**Screening crystals that contain oxygen by minimum direct gap**

A minimum direct gap of 2.124 eV, within 0.090 eV, is wanted from one of 9 crystals that contain oxygen. Calculations with G0W0@PBE in VASP 6.6.1 test the candidates one after another. All crystal structures had been relaxed with PBE+D3(BJ) before these calculations.

The mean atomic mass is already known for each candidate.

| candidate | structure | mean atomic mass (u) |
|---|---|---|
| BiBrO | P4/nmm | 101.6 |
| HfSnO4 | P-3m1 | 60.2 |
| TeO2 | Pmc2_1 | 53.2 |
| MgSn3O4 | Amm2 | 55.6 |
| AlGaO3 | R3m | 28.9 |
| In2BrClO2 | Pmm2 | 62.8 |
| ScAlO3 | P3m1 | 24.0 |
| Bi2Te2O | P4/nmm | 137.8 |
| MgGeO3 | P4mm | 29.0 |

In crystals that contain oxygen, a higher mean atomic mass tends to come with a smaller minimum direct gap. Earlier results show this, and it steers the next pick.

First comes TeO2, with a result of 4.279 eV.

Since the value is too high, the next candidate has a higher mean atomic mass. That is BiBrO, with 101.6 u. Its result is 3.531 eV.

This lies above the target. We move to a higher mean atomic mass and pick Bi2Te2O (137.8 u). It gives 1.135 eV.

The search stopped after three runs without a match. The guiding rule and the results place the wanted mean atomic mass between 101.6 u and 137.8 u. No untried crystal lies in this interval. The closest value, 1.135 eV, belonged to Bi2Te2O.